For GaS (R-3m), the strain along [11-20] under uniaxial stress is adjusted until the calculated minimum direct gap lies within 0.02 eV of 1.72 eV. All runs use LDA in SIESTA. Calculations are available only at the following settings: -1.2, 0, +1.2 and +2.4 %.

At 0 % the calculation yields 1.59 eV.

Since the result lies below the target and one run fixes no direction, a further run is made at -1.2 %. It yields 1.71 eV. The tolerance is met, and no further runs are needed. The search took two runs.